We look for the share of Na replaced by Ba that brings the maximum gap near the Fermi level of NaHO (P2_1/m) to 2.715 eV, with a tolerance of 0.100 eV. Each run uses PBEsol in SIESTA. All calculations use geometries relaxed beforehand with r2SCAN. Only the settings 0, 6.25, 12.5 and 25 % are available for runs.

Run one uses 0 % and returns 2.980 eV.

The first value is too high, and the setting behind it already lies at the edge of the range. The remaining candidates all lie on one side, and 6.25 % comes next. It yields 2.416 eV. The target of 2.715 eV lies between the results for 0 % and 6.25 %, which are neighbours among the available settings. Neither result falls within the tolerance, so the search ends without a match. The closest is 0 % with 2.980 eV, and linear interpolation puts the target at about 2.9 %.